We searched 11 crystals of two elements for one with a density of 2.5 g/cm³ (within 0.4 g/cm³). Candidates were calculated one after another with PBE in VASP 6.6.1. For each candidate, the mean atomic mass was known beforehand:

| candidate | mean atomic mass (u) |
|---|---|
| MoTe2 (cubic Laves) | 117.0 |
| W3C2 (R-3c) | 115.1 |
| Li2As (antifluorite) | 29.6 |
| Al3O4 (R-3m) | 20.7 |
| Y3Ir (Cu3Au type) | 114.7 |
| ZnBi3 (P6_3/mmc) | 173.1 |
| CdMo (P4/nmm) | 104.2 |
| As2F3 (P-3m1) | 41.4 |
| Be2Si3 (R-3m) | 20.5 |
| W3Ge2 (Pm-3m) | 139.4 |
| Hf2C (P6_3/mmc) | 123.0 |

Earlier results had shown that, for crystals of two elements, the mean atomic mass and density mostly rise together, a higher mean atomic mass going with a higher density. This informed the choice. First calculated was ZnBi3, with a density of 10.0 g/cm³. Since the result was too high, we chose CdMo, with a lower mean atomic mass (104.2 u). Its result was 9.5 g/cm³. This was too high, so a crystal with a lower mean atomic mass came next: Al3O4, whose mean atomic mass is 20.7 u. It gave 3.1 g/cm³. Too high. The next candidate, Be2Si3, had a lower mean atomic mass of 20.5 u and came out at 2.6 g/cm³. It was within the tolerance, so this crystal was the one sought and the search stopped.